We looked for the pressure at which ScInCdO4 (R3m) has a minimum direct gap of 1.403 eV, to within 0.008 eV, using PBEsol in the unnamed plane-wave code. Runs were only possible at 0, 2.5, 5, 7.5 and 10 GPa.

We started at 0 GPa, which gave 1.273 eV. After the first run at the end of the range gave too low a value, the only settings left were on one side of it. We ran 2.5 GPa next. The result was 1.317 eV. From a linear estimate through the last two runs, the target lay at about 7.4 GPa. We ran the nearest available setting, 7.5 GPa, and got 1.398 eV. This was close enough to 1.403 eV, which ended the search after three runs.